Reaching a chosen phonon-limited electron mobility at 300 K across the stress in Ca3SbN (Pm-3m) by adjusting strain along [001] under uniaxial stress

The question here concerns Ca3SbN (Pm-3m): what strain along [001] under uniaxial stress brings its phonon-limited electron mobility at 300 K across the stress to 220 cm²/(V s), give or take 6 cm²/(V s)? Calculations with PBEsol, carried out in Quantum ESPRESSO, provide the answer. Mobilities combine HSE06 bands (VASP) with GGA electron–phonon couplings (Quantum ESPRESSO). In answering it, we can draw only on calculations at -1.6, -0.8, 0, +0.8 and +1.6 %, the settings at which runs are possible.

Starting at 0 %, we obtain 189 cm²/(V s). This is too low, and a single run does not tell us which way to move, so a second run is made at -0.8 %. It gives 223 cm²/(V s). The result is close enough to the target value of 220 cm²/(V s) to fall within the tolerance, and the search is complete after two runs.